# Crystals of the Cu3Au type screened by minimum optical phonon frequency

Among 12 crystals of the Cu3Au type, a crystal with a minimum optical phonon frequency of 162 cm⁻¹, within 3 cm⁻¹, was sought. Candidates were calculated one after another with EAM in LAMMPS.

Earlier calculations had already given the mean nearest-neighbour distance of every candidate. These values were as follows.

```
candidate  mean nearest-neighbour distance (Å)
Cu3Pd                                   2.6166
Ti3Ag                                   2.9411
FePd3                                   2.7074
Ag3Au                                   2.8756
TaAg3                                   2.8916
CoAg3                                   2.8064
TaW3                                    2.9174
NiAg3                                   2.8199
Al3Cu                                   2.8024
Ni3Cu                                   2.5057
Au3Pd                                   2.8513
Co3Pd                                   2.5888
```

The choice of candidates followed earlier results for crystals of the Cu3Au type, in which a larger mean nearest-neighbour distance mostly came with a lower minimum optical phonon frequency.

1. Cu3Pd was calculated first and gave 140 cm⁻¹.
2. This was too low, so a crystal with a smaller mean nearest-neighbour distance came next: Ni3Cu, with 2.5057 Å. It gave 203 cm⁻¹.
3. A linear estimate through the last two results suggested a mean nearest-neighbour distance near 2.5779 Å. The nearest remaining candidate, Co3Pd at 2.5888 Å, yielded 163 cm⁻¹.

This crystal was the one sought, and no further candidates were examined.